# Searching crystals with the Heusler structure that contain palladium for a wanted volume per atom

We looked for a crystal among 10 crystals with the Heusler structure that contain palladium whose volume per atom is 16.928 Å³, with a tolerance of 0.100 Å³. Each candidate was calculated in turn with PBEsol in Quantum ESPRESSO. To guide the search, the table shows the known mean atomic mass of each candidate.

```
candidate,mean atomic mass (u)
LiGa2Pd,63
Au2PdSn,155
HfAlPd2,105
TlAuPd2,154
LiPd2Sn,85
TiAlPd2,72
ScPd2Sn,94
MgZnPd2,76
ScAlPd2,71
TiPd2Ir,113
```

Our choice was guided by earlier results for crystals with the Heusler structure that contain palladium, where those with a higher mean atomic mass mostly also have a larger volume per atom. The first candidate is TiPd2Ir, and its volume per atom comes out as 14.758 Å³. The value is below the target, so we picked Au2PdSn, which has a higher mean atomic mass (155 u). Its result is 17.467 Å³. Following a straight line through the last two points, the target should be at a mean atomic mass of roughly 147 u. TlAuPd2 (154 u) is the closest remaining candidate, and it gives 16.790 Å³. We made three runs in total and did not find the crystal we were after. From what we have seen so far, and following the rule that guided the search, its mean atomic mass should be somewhere between 154 u and 155 u. Unfortunately, no candidate we have not tried yet lies between those two values. The best we managed was 16.790 Å³, for TlAuPd2.